Our goal is a mean nearest-neighbour distance of 2.1652 Å for Sc2AlInN4 (P2/m), within 0.0010 Å, and the setting we can change is the shear strain between [100] and [010]. We find it by running PBEsol calculations in VASP 6.6.1. It helps to know from the start that runs are possible only at 0, +1.8, +3.6 and +5.4 % and at no setting in between.

As a starting point we choose 0 %, and the calculation gives 2.1777 Å. A value that is too high at an extreme setting narrows the search a good deal: only the settings on one side are left. Following this, we move on to +1.8 %. The calculation gives 2.1720 Å.

The last two runs define a straight line, and that line reaches the target near +3.9 %. The closest setting on offer is +3.6 %. It gives 2.1645 Å. That result lies within the tolerance, and we can stop here. The search took three runs.